Here is how I found the biaxial strain in the (0001) plane at which MgZn3O4 (P3m1) has a mean nearest-neighbour distance of 1.9805 Å, to within 0.0007 Å. All runs were done with r2SCAN in VASP. I should add that I can only run the calculations at -1, -0.5, 0, +0.5 and +1 % and at nothing in between.

To begin with I tried 0 %, which gave 1.9726 Å.
The value so far was too low, and since stretching a crystal usually moves its atoms apart, the next setting had to lie on the side that corrects this. I chose +0.5 %, which gave 1.9766 Å.
A straight line through the last two runs reaches the target at about +0.99 %, and the nearest setting available is +1 %, which gave 1.9802 Å.
Since this lies within the tolerance, the search was complete after three runs.